Sought: the strain along [100] under uniaxial stress that brings the volume per atom of WO3 (P2_1/c) to 14.30 Å³, within 0.02 Å³. Each run uses PBE in VASP 6.6.1. Only the settings -1, 0, +1 and +2 % are available for calculation, and no values in between can be run.

Starting at +1 %, the result is 14.40 Å³. It is known that stretching a crystal usually gives it more volume. Because the current value is too high, the next run used −1 % and obtained 14.25 Å³.

The last two runs, joined by a straight line, point to about −0.3 %. At 0 %, the nearest available setting, the result is 14.34 Å³. Between the adjacent settings −1 % and 0 % the result crosses 14.30 Å³, but neither lands within the tolerance, so no available setting fits. The nearest result is 14.34 Å³, from 0 %. A straight line through both results meets the target at roughly −0.4 %.